Strain along [11-20] under uniaxial stress needed for a chosen density in InGaZnO4 (R3m)

Target: a density of 6.39 g/cm³ for InGaZnO4 (R3m), within 0.01 g/cm³. I vary the strain along [11-20] under uniaxial stress and calculate with HSE06, using the unnamed code. The available settings are -4.5, -3, -1.5 and 0 %, and nothing in between.

First run, at −3 %: 6.46 g/cm³. I need to correct a value that is too high. Given that stretching a crystal usually lowers its density, the setting to try is −1.5 %. It yields 6.42 g/cm³. From a straight line through the last two runs: about −0.4 %. Next run at 0 %, the closest I can use. Result: 6.39 g/cm³. This result is within the tolerance, so no further runs are needed.